## Sc2AlBiO6 (R3): adjusting strain along [0001] under uniaxial stress to obtain a required uniaxial stress

At which strain along [0001] under uniaxial stress does the uniaxial stress of Sc2AlBiO6 (R3) reach −2.9 GPa, within 0.3 GPa? This is determined here through SevenNet-0 calculations in SevenNet 0.13.0. The runs were restricted to -2, -1, +1 and +2 %, and no other settings can be evaluated.

Starting at +1 %, the value obtained is 1.5 GPa. At this stage the result is too high. It is known that more stretching needs more tensile stress. The search therefore moves to −1 %, where the value is −1.5 GPa. A linear estimate from the last two results places the target near −1.9 %. At −2 %, the closest setting available, the value is −3.0 GPa. This lies within the tolerance, and the search ends here.